The task is to tune the pressure for Mo2C (Pbcn) until its lattice parameter b is 5.9830 Å, give or take 0.0050 Å. Each run is a CHGNet 0.3.0 calculation in the chgnet package. The available settings are 0, 2.5, 5 and 7.5 GPa. No other values can be run.

First run: 0 GPa. Result: 6.0186 Å. The value so far is too high. Since pressure usually shortens the lattice parameters, the next setting is 5 GPa. It gives 5.9718 Å. So the answer lies between 0 GPa and 5 GPa. Next we try 2.5 GPa. Result: 5.9954 Å. The search ends without a match. The target of 5.9830 Å falls between the results for 2.5 GPa and 5 GPa. These are neighbouring settings, but both miss the tolerance. We report 5 GPa, which gives 5.9718 Å. Linear interpolation puts the target near 3.8 GPa.